Among 11 crystals of four elements, the search is for a crystal with an elastic constant C44 of 24.4 GPa, within 3.0 GPa, and the candidates are taken one by one and calculated with SevenNet-l3i5 using SevenNet. For each of the candidates, the volume per atom is known from previous calculations, as summarised in the table that follows.

```
candidate    structure  volume per atom (Å³)
TiAl2Mo3C2        P3m1                 13.62
ZrNb2Co7Mo3        R3m                 13.42
NbCrWN3            R32                 10.01
MgZrInC          P-6m2                 18.74
Al2CuAgO4        P-6m2                 10.84
Ca2ZnCdS4       P4/mmm                 21.35
Ti6VSiC4         P-6m2                 12.26
Cs2CuPBr6       P4/mmm                 31.17
BaSrTi2S6       P4/mmm                 22.34
Ti3NbCN3          P4mm                 10.14
NbMo3CN3          P3m1                 10.56
```

Earlier results for crystals of four elements show that those with a larger volume per atom mostly have a lower elastic constant C44, and this trend guides the choice of candidates.

Starting with NbMo3CN3, the calculation gives an elastic constant C44 of 89.9 GPa. The result is too high, so a candidate with a larger volume per atom is needed, and BaSrTi2S6, at 22.34 Å³, gives 25.3 GPa. This crystal is therefore the one that was sought, and the search ends here.